## Searching crystals that contain rhenium for a chosen formation energy

To find which of 15 crystals that contain rhenium reached a formation energy of -0.80 eV/atom, within 0.04 eV/atom, candidates were calculated singly with rev-vdW-DF2 in CP2K 2026.2.

The mean nearest-neighbour distance of the candidates had been calculated before, and the values appear in the table below.

<table>
<tr><th>candidate</th><th>structure</th><th>mean nearest-neighbour distance (Å)</th></tr>
<tr><td>Re4Se5S3</td><td>P3m1</td><td>2.473</td></tr>
<tr><td>ReMoS4</td><td>Pmmn</td><td>2.393</td></tr>
<tr><td>ReMo3S8</td><td>Imm2</td><td>2.410</td></tr>
<tr><td>ReMoSe2S2</td><td>R3m</td><td>2.452</td></tr>
<tr><td>ReW2S6</td><td>Cm</td><td>2.407</td></tr>
<tr><td>ReAsF</td><td>P-6m2</td><td>2.491</td></tr>
<tr><td>NbReSe3S</td><td>P3m1</td><td>2.533</td></tr>
<tr><td>NbReSe2S2</td><td>Cm</td><td>2.462</td></tr>
<tr><td>Re4TeSe4S3</td><td>Pm</td><td>2.465</td></tr>
<tr><td>Re4Te5S3</td><td>P3m1</td><td>2.572</td></tr>
<tr><td>ReMoTe2Se2</td><td>P3m1</td><td>2.612</td></tr>
<tr><td>Re4Te5Se3</td><td>Pm</td><td>2.636</td></tr>
<tr><td>ReSnSeS3</td><td>P3m1</td><td>2.548</td></tr>
<tr><td>ReSnSe2S2</td><td>P3m1</td><td>2.573</td></tr>
<tr><td>ReMoTe2S2</td><td>P-6m2</td><td>2.578</td></tr>
</table>

Among crystals that contain rhenium, a larger mean nearest-neighbour distance had mostly gone together with a higher formation energy in earlier results. The search made use of this.

1. The calculation for Re4TeSe4S3, the first candidate, gave -0.25 eV/atom.
2. The value was too high, pointing to a smaller mean nearest-neighbour distance. The next candidate, ReMoS4 with 2.393 Å, gave -0.80 eV/atom.

This was the crystal in question, since its value lay within the tolerance of the target.